Which of these 9 crystals that contain scandium has an effective electron mass of 0.64 mₑ, within 0.04 mₑ? The effective electron mass is calculated with revPBE in SIESTA 5.4.2, one candidate at a time. These calculations start from structures that were relaxed with PBEsol beforehand. Earlier calculations give the band gap of each candidate, listed below.

```
candidate  structure  band gap (eV)
Sc2In2BN5        R3m           0.94
ScAlO3        I4/mcm           2.79
YScInN3         P3m1           1.19
YSc3InN5        Cmcm           0.41
ScAl4InN6         Cm           3.11
Y2Sc2GaN5         Cm           0.71
YScGaN3         P3m1           0.80
Sc2SiGeO7         Cm           4.49
LaYSc2O6      P4/mmm           2.63
```

The choice is guided by earlier results for crystals that contain scandium, where the effective electron mass is mostly larger when the band gap is larger.

The first candidate is YScGaN3, with an effective electron mass of 0.36 mₑ. The result is below the target, so the next candidate should have a larger band gap. Sc2In2BN5, with 0.94 eV, comes out at 0.36 mₑ. That is too low, so next comes a crystal with a larger band gap: YScInN3, at 1.19 eV. It gives 0.46 mₑ. Too low. We move to a larger band gap and try LaYSc2O6 (2.63 eV), which gives 0.62 mₑ. LaYSc2O6 comes out at 0.62 mₑ, close enough to 0.64 mₑ. In all, the search needed four runs.